Screening crystals of space group Pm that contain nitrogen for a chosen minimum direct gap

The target is a minimum direct gap of 2.53 eV, within 0.10 eV, among 12 crystals of space group Pm that contain nitrogen. Each candidate is calculated separately with HSE06@PBE in GPAW. The structures were relaxed beforehand with PBE. Each candidate comes with a known mean atomic mass, listed below.

| candidate | mean atomic mass (u) |
|---|---|
| Si2Ge3PbN8 | 42.4 |
| ZrSiGe3SnN8 | 40.6 |
| Al2Ga6P7N | 43.9 |
| AlIn2AsN4 | 48.4 |
| HfSi2Ge3N8 | 40.3 |
| YAlGa2N4 | 38.9 |
| Y3Al3In2N8 | 43.1 |
| Al2GaBN4 | 23.8 |
| ZrSi4GeN8 | 27.7 |
| Ga3BSb4N8 | 51.2 |
| ZrHf2N4 | 72.0 |
| Si2GeSn3N8 | 42.6 |

Earlier results for crystals of space group Pm that contain nitrogen show that those with a higher mean atomic mass mostly have lower values of minimum direct gap. This guides the choice.

Calculated first, HfSi2Ge3N8 gives 3.61 eV. This is more than the target, which points toward a higher mean atomic mass. AlIn2AsN4, with 48.4 u, gives 1.19 eV. Through the last two results, a straight line meets the target near a mean atomic mass of 43.9 u. Al2Ga6P7N, with 43.9 u, is closest of those left and gives 1.45 eV. The value is too low, so ZrSiGe3SnN8 is tried next for its lower mean atomic mass of 40.6 u. It gives 2.58 eV. This crystal is the one looked for, found after four runs.